# Which share of S replaced by As gives the wanted lattice parameter c for LiTiS2 (P-3m1)

I looked for the share of S replaced by As at which LiTiS2 (P-3m1) has a lattice parameter c of 6.3562 Å, within 0.0200 Å. The runs used MACE-MPA-0 in MACE. Keep in mind that the settings are limited to 0, 5.56, 12.5 and 25 %.

At 25 %, the result was 6.4188 Å. The value from the first run was too high, and that run already used an extreme setting. So the search can only go one way. 5.56 % comes next and gives 6.2826 Å. A straight line through the two latest results hits the target near 16.1 %. The nearest setting is 12.5 %, and there the result was 6.3058 Å. The search ends without a match. The target of 6.3562 Å lies between the results for 12.5 % and 25 %, which are neighbouring settings. Both miss the tolerance. 12.5 % comes closest, with 6.3058 Å. A line between the two points gives about 18.1 %.